# Screening crystals that contain gallium for a given estimated Vickers hardness

Target: an estimated Vickers hardness of 4.12 GPa, within 0.20 GPa. Candidates: 10 crystals that contain gallium. Method: PET-OMAD-S in UPET, one candidate per run. The table lists the bulk modulus of every candidate, taken from earlier calculations.

| candidate | structure | bulk modulus (GPa) |
|---|---|---|
| AlGaIn4P6 | Cm | 70.04 |
| Ga6Sb5P | Cm | 51.72 |
| GaB2SbAs2 | I-4m2 | 93.98 |
| GaIn3As2P2 | Pm | 60.65 |
| GaIn2Sb3 | Imm2 | 44.78 |
| AlGa2P3 | I-4m2 | 79.85 |
| GaSb | R-3m | 46.27 |
| AlGaIn4As6 | Cm | 56.84 |
| Ga2InP3 | P3m1 | 71.85 |
| AlGaIn4N6 | Cm | 146.83 |

The search is guided by earlier results for crystals that contain gallium, in which a higher bulk modulus mostly came with a higher estimated Vickers hardness.

The first candidate is AlGa2P3. Its estimated Vickers hardness comes out as 6.63 GPa. This is too high, so the next candidate has a lower bulk modulus: GaSb, with 46.27 GPa. It gives 3.53 GPa. The last two results define a straight line that reaches the target at a bulk modulus of about 52.66 GPa. The next candidate, Ga6Sb5P (51.72 GPa), gives 4.23 GPa. With this result inside the tolerance, the crystal is identified and the search is complete after three runs.